For Ti2Se3S (single layer), the biaxial strain in its plane is varied until the minimum direct gap lies within 0.02 eV of 1.58 eV. The minimum direct gap at each setting is calculated with HSE06 in VASP. All calculations used structures relaxed beforehand with PBE. Runs are available only at 0, +1.5, +3 and +4.5 %.

A first calculation at +4.5 % yields 1.75 eV. With the first run at an end of the range and its result too high, the remaining candidates lie on one side. +3 % is run next and gives 1.71 eV. The last step went the right way but not far enough, so the next run is at 0 %. It gives 1.42 eV. The last two results, joined by a straight line, point to about +1.7 %. We run the nearest available setting, +1.5 %, and obtain 1.57 eV. The search is complete after four runs, since this value is within the tolerance.